## Determination of the biaxial strain in the (0001) plane at which AlSb (wurtzite) attains a specified volume per atom

The volume per atom of AlSb (wurtzite) is to be brought to 30.16 Å³, within 0.08 Å³, by adjusting the biaxial strain in the (0001) plane. Each run is an r2SCAN calculation in VASP. The available runs are limited to the settings 0, +0.8, +1.6 and +2.4 %.

At 0 %, the starting point, the result is 29.55 Å³.

The search has so far produced a value that is too low. Because stretching a crystal usually gives it more volume, it proceeds to +0.8 %, where the result is 29.92 Å³.

Linear estimation from the last two runs suggests +1.32 %. Taking the nearest available setting, +1.6 %, one obtains 30.30 Å³.

The search ends without a setting within the tolerance. Neighbouring settings +0.8 % and +1.6 % give results on either side of 30.16 Å³. Of these, +1.6 % is closer, with 30.30 Å³. Interpolating linearly places the target at about +1.31 %.

The runs described above are listed below in the order in which they were carried out.

| strain (%) | volume per atom (Å³) |
|---|---|
| 0 | 29.55 |
| 0.8 | 29.92 |
| 1.6 | 30.30 |